Sifting through films with (0001) faces for a given electron affinity

Which of 10 films with (0001) faces has an electron affinity of 1.44 eV, within 0.20 eV? Calculations with WC in SIESTA, one candidate at a time, can find out. The structures themselves come from an earlier relaxation with PBEsol. The table below lists the band gap of each candidate, taken from earlier calculations.

```
candidate      crystal structure              film  band gap (eV)
Si(0001)                P6_3/mmc   9.5 Å, H-capped           0.79
Cu3AuO2(0001)               R-3m             5.8 Å           0.47
Y2O3(0001)                  R-3c             5.0 Å           2.70
La2O3(0001)                P-3m1            12.1 Å           4.00
Al2O3(0001)                 R-3c             4.3 Å           3.58
SiGe(0001)                  R-3m  12.8 Å, H-capped           0.99
Ge3N4(0001)               P6_3/m             4.6 Å           0.47
Lu2O3(0001)                P-3m1             5.7 Å           3.34
TiZnO3(0001)                 R-3             9.2 Å           3.21
SiO2(0001)                P3_221             9.1 Å           3.77
```

For films with (0001) faces, earlier calculations suggest that the electron affinity is mostly smaller when the band gap is larger. The choice of candidates follows that trend.

The search starts with Lu2O3(0001), which gives 3.05 eV. Since the value is above the target, SiO2(0001) follows, its band gap of 3.77 eV being larger. It returns 4.66 eV. That result for SiO2(0001) does not fit the rule of thumb, showing that more than band gap is at play. More candidates remain to be tried. Since the value is above the target, La2O3(0001) follows, its band gap of 4.00 eV being larger. It returns 1.42 eV. Done: La2O3(0001) gives 1.42 eV, which meets the target after three runs.